Lattice parameter c of YSc4In3N8 (Pm) as a function of share of In replaced by Al

We look for the share of In replaced by Al at which YSc4In3N8 (Pm) has a lattice parameter c of 10.589 Å, within 0.020 Å. The runs use PBEsol in VASP 6.6.1. Only the following settings are available for calculation: 0, 33.3, 66.7 and 100 %.

The first run, at 0 %, gives 10.722 Å.

The first run lies at a limit of the range, and its result is too high. Only one direction is left. The run at 33.3 % gives 10.577 Å.

The result lies within the tolerance, and the search stops here, after two runs.

Interpolation places exactly 10.589 Å at roughly 30.5 %.